# Matching a target shear modulus within crystals of space group I-4m2 that contain germanium

Find one of 9 crystals of space group I-4m2 that contain germanium whose shear modulus is 62.14 GPa, within 0.70 GPa. You compute the candidates one after another using PBE in GPAW 26.7.0. The following table shows, for each candidate, the formation energy that earlier calculations report.

```
candidate    formation energy (eV/atom)
Si4GeSn                          0.0973
Si2Ge3Pb                         0.1673
HfGeO4                          −2.4431
SiGeO4                          −1.9872
ZrGeO4                          −2.4343
CeCuAgGe2                       −0.4156
Si2Ge3Sn                         0.0705
GeSnO4                          −1.5207
Ti3Pt3SiGe2                     −0.8777
```

We pick candidates with a simple rule that holds for crystals of space group I-4m2 that contain germanium: a higher formation energy usually comes with a lower shear modulus.

CeCuAgGe2 comes first, with a shear modulus of 46.16 GPa. Since the value falls short of the target, GeSnO4 comes next, with a lower formation energy of −1.5207 eV/atom. It gives 62.53 GPa. The value is close enough to 62.14 GPa, so this crystal is the answer.